Calculations with r2SCAN+D3(BJ) in VASP are used to determine the strain along [010] under uniaxial stress at which the minimum direct gap of ZrSe3 (P2_1/m) comes to 0.979 eV, within a tolerance of 0.010 eV. In answering it, we can draw only on calculations at -1, 0, +1 and +2 %, the settings at which runs are possible.

We begin at +2 %, where the calculation yields 1.057 eV.

The first run already used a setting at one end of the available range, and its value came out too high. Only settings on one side of it are therefore left to try, so the search moves on to 0 %, which gives 0.904 eV.

Drawing a straight line through the two latest results, we expect the target near +1.0 %. We therefore run at +1 %, the closest setting available, and obtain 0.986 eV.

After three runs, the setting +1 % gives 0.986 eV, which satisfies the target of 0.979 eV.